For SiGeO4 (P-3m1), we look for the pressure that brings the density to 2.441 g/cm³, allowing a tolerance of 0.006 g/cm³. Each run is a PBE calculation in CP2K 2026.2. For this question, results are available only for 0, 2, 4 and 6 GPa.

We start with 0 GPa and obtain 2.365 g/cm³. We know that pressure raises the density. With the current value too low, this points to 2 GPa as the next setting, and the run there gives 2.404 g/cm³. A linear estimate from the last two runs points to about 3.9 GPa. The nearest setting we can use is 4 GPa, and it gives 2.442 g/cm³. This value is close enough to the target, so the search is finished.